## Screening of films that contain tin by ionisation energy

The task is to find which of 15 films that contain tin has an ionisation energy of 8.12 eV, within 0.10 eV. The ionisation energy is calculated for one candidate at a time with PBEsol in GPAW. From previous calculations, the following values of the mean nearest-neighbour distance are known for the candidates.

\begin{tabular}{lrrr}
\hline
candidate & crystal structure & film & mean nearest-neighbour distance (Å) \\
\hline
Sn2SeS3(110) & Imm2 & 10.5 Å & 2.55 \\
GeSnO4(110) & I4\_1md & 9.2 Å & 1.90 \\
SnPb2TeSe2(010) & Imm2 & 6.2 Å & 2.83 \\
Ge3Sn2Te3Se2(010) & Cm & 4.2 Å & 2.71 \\
Si3Ge3SnC(010) & Cm & 7.7 Å & 2.16 \\
Ge2SnS3(11-20) & P3m1 & 3.8 Å & 2.48 \\
GeSn2Te2S(11-20) & P3m1 & 4.2 Å & 2.68 \\
SnO2(001) & rutile & 8.0 Å & 2.00 \\
GeSnTe2(010) & Cm & 6.5 Å & 2.75 \\
Na4SnS4(001) & P-42\_1c & 10.4 Å & 2.57 \\
HfSnO4(010) & Cmmm & 10.2 Å & 2.02 \\
SnS(010) & Pnma & 4.0 Å & 2.55 \\
SnPbTeS(11-20) & R3m & 6.5 Å & 2.72 \\
Ge4SnTe5(010) & Cm & 8.4 Å & 2.80 \\
SnSeS(110) & Imma & 5.3 Å & 2.52 \\
\hline
\end{tabular}

For films that contain tin, previous results indicate that the ionisation energy is mostly lower when the mean nearest-neighbour distance is larger. This is used to order the candidates.

Starting with GeSn2Te2S(11-20), the result was 4.80 eV. The value lies below the target. The next calculation was for GeSnO4(110), which has a smaller mean nearest-neighbour distance (1.90 Å), and the result was 8.06 eV. The result matches the target of 8.12 eV, so this is the crystal that was looked for. The search took two runs.